We search for the biaxial strain in the (0001) plane that brings the band gap of AlInO3 (R-3c) to 1.96 eV within 0.02 eV, using PBE+D4 in CP2K. Before these runs, PBE relaxes each crystal structure. The available runs cover -1, 0, +1 and +2 % and no settings in between.

A first calculation at -1 % returns 2.05 eV. The search opens at the extreme end of the range, and the result there is too high. That leaves settings on one side only. We run +1 % next and obtain 1.83 eV. A linear estimate from the last two results points to roughly -0.2 %, so the next run goes to 0 %, the closest available setting, and returns 1.96 eV. The result lies within the tolerance, which ends the search after three runs.